Among 12 crystals of the Cu3Au type, a crystal with a transverse speed of sound of 1.464 km/s, within 0.070 km/s, is sought. The candidates are calculated individually with PET-OMAD-S in UPET. Earlier calculations provide the mean nearest-neighbour distance for every candidate, as given in the following table.

| candidate | mean nearest-neighbour distance (Å) |
|---|---|
| Pt3Ge | 2.7654 |
| Pt3Pb | 2.8774 |
| LaIn3 | 3.3243 |
| MgAu3 | 2.8743 |
| AgIr3 | 2.7441 |
| BaBi3 | 3.5780 |
| Pt3Sn | 2.8309 |
| ZrPt3 | 2.8247 |
| VRh3 | 2.6537 |
| Ti3Al | 2.8345 |
| PtIr3 | 2.7214 |
| ZrPd3 | 2.8058 |

Earlier results for crystals of the Cu3Au type show that those with a larger mean nearest-neighbour distance mostly have a lower transverse speed of sound. This relation guides the choice of the next candidate.

The first candidate is Ti3Al, with a transverse speed of sound of 3.194 km/s. The value lies above the target. Moving to a larger mean nearest-neighbour distance, the next choice is BaBi3 (mean nearest-neighbour distance: 3.5780 Å), with the result 1.446 km/s. This crystal therefore meets the requirement, and the search concludes after two runs.